The question was at which pressure the lattice parameter b of Ge4Te3Se (Pm) came to 8.02 Å, within 0.01 Å. This was answered by PET-MAD-S 1.6 calculations in UPET 0.3.1. The runs were limited to 0, 2, 4 and 6 GPa. No other settings were possible.

The series began at 0 GPa, with a result of 8.23 Å. So far the result was too high. It is known that pressure usually shortens the lattice parameters. On that basis 2 GPa was chosen next. It gave 8.16 Å.

A linear estimate placed the target at about 6.0 GPa. The run was made at 6 GPa instead, as the nearest possible setting, and gave 8.02 Å. The result lay within the tolerance, so the search stopped there.

The table below records every run, in the order in which it was carried out.

```
pressure (GPa),b (Å)
0,8.23
2,8.16
6,8.02
```